### What strain along [001] under uniaxial stress gives WO3 (ReO3 type) the volume per atom we are after

Our target is a volume per atom of 13.904 Å³ for WO3 (ReO3 type), within 0.020 Å³, and the setting to vary is the strain along [001] under uniaxial stress. Each run is a PBEsol calculation in VASP. The choice is limited, as the calculations can be carried out only at -1.6, -0.8, 0, +0.8 and +1.6 %.

Starting at 0 %, we obtain 13.813 Å³.

At this point the value is too low. It is well established that stretching a crystal usually gives it more volume, so +0.8 % is the sensible next step. It gives 13.908 Å³.

That lies within the tolerance, and no further runs are needed.

Between the runs, an interpolation puts exactly 13.904 Å³ at about +0.766 %.